Task: find which of 8 films with (010) faces had a maximum atomic spin moment of 2.50 μB, within 0.09 μB. The maximum atomic spin moment was calculated with LDA in VASP, one candidate at a time. Geometry: relaxed with PBEsol prior to the calculations recorded here.

Known from previous calculations, the density of states near the Fermi level of the candidates was as follows.

```
candidate          crystal structure                     film  DOS within 0.2 eV of the Fermi level (states/eV per atom)
FeB4(010)                       Pnnm                    5.3 Å                                                      0.497
Ir3Ru3Se2O10(010)                  –  10 Å, Se at the surface                                                      0.698
FeNiB(010)                      Ima2                   10.0 Å                                                      0.908
NbMn(010)                       Cmmm                   13.4 Å                                                      1.242
VMo2Si5Ge(010)                    Cm                    9.0 Å                                                      0.678
FeCo(010)                       Cmmm                    4.0 Å                                                      1.032
FeCoRu(010)                        –   8 Å, Ru at the surface                                                      1.470
Fe2Co(010)                         –   8 Å, Fe at the surface                                                      1.130
```

The next candidate was chosen using earlier results for films with (010) faces, in which a higher density of states near the Fermi level mostly came with a larger maximum atomic spin moment. First candidate: FeB4(010). Its maximum atomic spin moment came out as 0.19 μB. Result too low. Moved to a higher density of states near the Fermi level with Fe2Co(010) (1.130 states/eV per atom): 2.56 μB. Its result lay within the tolerance, so this was the crystal looked for. The search ended after two runs.